## The transverse speed of sound of ZnGeP2 (P-4m2) as a function of share of Ge replaced by Si

The aim is to find the share of Ge replaced by Si that brings the transverse speed of sound of ZnGeP2 (P-4m2) to 3.466 km/s, to within 0.020 km/s. Calculations use PBEsol in the unnamed code. The available settings are 0, 33.3, 66.7 and 100 %, and runs are limited to these.

The first run, at 66.7 %, gives 3.759 km/s. That is too high, and one run does not show which way to go, so a second run follows at 0 %. It gives 3.466 km/s. The target of 3.466 km/s is thus met within the tolerance after two runs.